I want to find which of the 9 crystals of three elements reaches a shear modulus of 69.82 GPa, within 3.00 GPa. To answer this I calculate one candidate at a time with PET-MAD-S 1.6 in UPET. The candidates and their mean nearest-neighbour distances, taken from earlier calculations, are listed below.

| candidate | structure | mean nearest-neighbour distance (Å) |
|---|---|---|
| AgAuSn2 | P-3m1 | 2.81 |
| Zn4Sb2S | P4/mmm | 2.65 |
| Ga3In5N8 | Cmm2 | 2.05 |
| LiPbH3 | cubic perovskite | 2.03 |
| VWC2 | P-6m2 | 2.04 |
| BaSnO3 | cubic perovskite | 2.24 |
| Sr3CdF8 | C2/m | 2.41 |
| SiSnC2 | P3m1 | 1.98 |
| Si2Ge3Sn | P3m1 | 2.43 |

Earlier results for crystals of three elements show that those with a larger mean nearest-neighbour distance mostly have a lower shear modulus. This relation guides the choice among the candidates.

The first candidate is Zn4Sb2S, with a shear modulus of 24.49 GPa. The value lies below the target, which points to a smaller mean nearest-neighbour distance. The next candidate is Sr3CdF8, with 2.41 Å, and it yields 28.40 GPa. Below the target, so next comes Ga3In5N8, whose mean nearest-neighbour distance is smaller at 2.05 Å. It gives 70.53 GPa. That is within tolerance of the target, so this is the crystal the search was for.